# Searching crystals of four elements for a target volume per atom

We search 15 crystals of four elements for a volume per atom of 21.16 Å³ within 0.70 Å³, running rev-vdW-DF2 in VASP 6.6.1 for one candidate after another.

The table below lists the known mean atomic mass for every candidate.

| candidate | mean atomic mass (u) |
|---|---|
| Cr2SeCl2O (Pmm2) | 45.0 |
| ReSnTe2S2 (Pmn2_1) | 104.0 |
| Re3WTe6Se2 (P3m1) | 138.8 |
| GaHgSeS (R3m) | 95.3 |
| TiMo3Te5Se3 (P3m1) | 100.9 |
| W2SnSe2S4 (Cm) | 85.8 |
| GeAs2Te3S (R3m) | 91.0 |
| MoSn3Se6S2 (P3m1) | 82.5 |
| Nb2Mo2CN3 (P3m1) | 54.0 |
| GeSnPbTe4 (R3m) | 129.8 |
| Tl3AsSeS2 (Cm) | 118.7 |
| Zr2HfTiS8 (P3m1) | 55.4 |
| NiBPN (P-6m2) | 28.6 |
| GaB5As3N3 (P-6m2) | 32.5 |
| ZnGa2SiO6 (P-6m2) | 32.9 |

Previous results for crystals of four elements show mean atomic mass and volume per atom rising together in most cases, with a higher mean atomic mass usually paired with a larger volume per atom. This guides the selection.

The first candidate is TiMo3Te5Se3, with a volume per atom of 23.75 Å³. Since the value is too high, we choose W2SnSe2S4, whose mean atomic mass is lower at 85.8 u. The result is 20.64 Å³. It is the crystal that was looked for, found after two runs.